The task is to find which of 11 crystals that contain zinc has an effective electron mass of 0.264 mₑ, within 0.008 mₑ. We calculate the effective electron mass for one candidate at a time with AM05 in SIESTA 5.4.2. Before running these calculations, we relaxed all structures with PBE. Earlier calculations give the band gap for each of the candidates, as listed below.

| candidate | band gap (eV) |
|---|---|
| Mg5ZnO6 (C2/m) | 3.436 |
| Zn4HgTeSe4 (Imm2) | 0.503 |
| MgZnCd2O4 (P3m1) | 0.399 |
| HfZn2SnO6 (R3) | 2.509 |
| ZnSiO3 (C2/m) | 2.659 |
| ZnCdSnPb2Se5 (Cm) | 0.466 |
| Mg4Zn3O7 (Imm2) | 2.158 |
| MgZn4CdO6 (P3m1) | 0.466 |
| Mg2ZnCdO4 (P4mm) | 0.451 |
| ZnCdSn2O6 (R3) | 0.997 |
| Zn3GeO4 (P3m1) | 0.641 |

Within crystals that contain zinc, earlier results link the two properties. Crystals with a larger band gap mostly have a larger effective electron mass, and we pick the next candidate with this in mind.

We start with Zn4HgTeSe4, which gives 0.058 mₑ. Too low. We pick ZnSiO3, whose band gap is larger at 2.659 eV, and obtain 0.307 mₑ. A linear estimate from the last two results points to a band gap of roughly 2.287 eV. The closest candidate left is Mg4Zn3O7, at 2.158 eV, which gives 0.264 mₑ. Its value is close enough to 0.264 mₑ, which makes it the crystal we wanted. The search took three runs.